**A screen of crystals of space group Amm2 for a target minimum optical phonon frequency**

Among 8 crystals of space group Amm2, we look for one with a minimum optical phonon frequency of 306.0 cm⁻¹, within 5.0 cm⁻¹, calculating the minimum optical phonon frequency with PET-OMat-S in UPET for one candidate at a time.

We start from the bulk modulus values of the candidates, which earlier calculations have already provided.

| candidate | bulk modulus (GPa) |
|---|---|
| CuAg3Au2Sn2 | 83 |
| Zr3TiN2 | 173 |
| AlB3N4 | 296 |
| Ga3InSb2As2 | 48 |
| HfTiOs2As2 | 194 |
| Co3Ni3W2 | 256 |
| Ti2TaNi3Ge3 | 163 |
| ZrNbCu2 | 126 |

In earlier results for crystals of space group Amm2, candidates with a higher bulk modulus mostly also had a higher minimum optical phonon frequency, so we let the bulk modulus steer the search.

1. First in line is Zr3TiN2. Its minimum optical phonon frequency is 151.4 cm⁻¹.
2. The result falls short of the target, which points to a higher bulk modulus. We therefore take AlB3N4 (296 GPa) and obtain 307.2 cm⁻¹.

This is close enough to 306.0 cm⁻¹ to satisfy the tolerance, and we take this crystal as the result.